# Finding the pressure at which TiB2 (P6/mmm) reaches a target electron mean free path at 300 K

For TiB2 (P6/mmm), which pressure brings the electron mean free path at 300 K to 39.02 nm? We accept a result within 0.10 nm. Calculations are done with r2SCAN, using the unnamed plane-wave code. The available settings are 0, 1.5, 3 and 4.5 GPa. No other values can be run.

First run: 0 GPa. Result: 37.44 nm. As the first run was made at an end of the range and fell short, there is just one direction left to explore. Trying 1.5 GPa gives 38.20 nm. A straight line through the last two runs reaches the target at about 3.1 GPa. The nearest available setting is 3 GPa. It gives 38.95 nm. The result lies within the tolerance, so the search is over.